We want to find the share of Sb replaced by P at which Al2SbAs (R3m) has a mean nearest-neighbour distance of 2.41 Å, within 0.01 Å. The runs are done with MACE-MPA-0+D3(BJ) in MACE. Keep in mind that calculations are available only at 0, 33.3, 66.7 and 100 %, so the answer has to be one of these settings.

The calculation at 0 % comes out at 2.50 Å.

Result of the first run, at an extreme setting: too high. Settings on one side are therefore excluded, and 66.7 % is run next. It gives 2.41 Å. That is close enough to the target of 2.41 Å, and the search ends after two runs.